Finding the biaxial strain in the (110) plane at which W (bcc) attains a chosen volume per atom

The aim here is to find at which biaxial strain in the (110) plane the volume per atom of W (bcc) comes to 15.762 Å³, within 0.020 Å³. I answer this with EAM calculations in LAMMPS 22 Jul 2025. Calculations can be carried out only at the following settings: 0, +0.75, +1.5 and +2.25 %.

I began at 0 % and obtained 15.480 Å³. Given that stretching a crystal usually gives it more volume, and that the value so far was too low, the appropriate next setting was +0.75 %. At this setting I found 15.620 Å³. A straight line through the last two runs reaches the target at about +1.51 %. The nearest available setting is +1.5 %, which gave 15.759 Å³. The result agrees with the target within the tolerance, and the search was complete after three runs.